## Screening crystals that contain antimony for a chosen volume per atom

Goal: among 13 crystals that contain antimony, find one whose volume per atom is 29.05 Å³ within 0.60 Å³. Calculations use PBEsol in VASP, one crystal at a time.

Known values of the mean atomic mass for the candidates:

| candidate | structure | mean atomic mass (u) |
|---|---|---|
| Al3SbAs2 | Cm | 58.76 |
| RhSb2Se8 | P-1 | 88.93 |
| ScSb | P6_3/mmc | 83.36 |
| AlGa5Sb6 | Cm | 92.18 |
| Al7Sb2As5 | R3m | 57.64 |
| In3SbP2 | P3m1 | 88.03 |
| Zn2Ni2SbAs | P4mm | 74.14 |
| SnSb2O6 | R3 | 50.91 |
| Al2Ga2Sb3P | Pm | 73.71 |
| GaIn4Sb2P3 | R3m | 86.54 |
| GaHgSbTe | R3m | 129.92 |
| EuInCdSb2 | P3m1 | 124.54 |
| B8Sb3As4N | P3m1 | 47.84 |

Among crystals that contain antimony, mean atomic mass and volume per atom mostly rise together: a higher mean atomic mass tends to mean a larger volume per atom. This guides our choice.

We calculate RhSb2Se8 first and get 23.31 Å³.

That falls short. A higher mean atomic mass should help, so we take EuInCdSb2 with 124.54 u. It yields 29.18 Å³.

This crystal is the one we were looking for.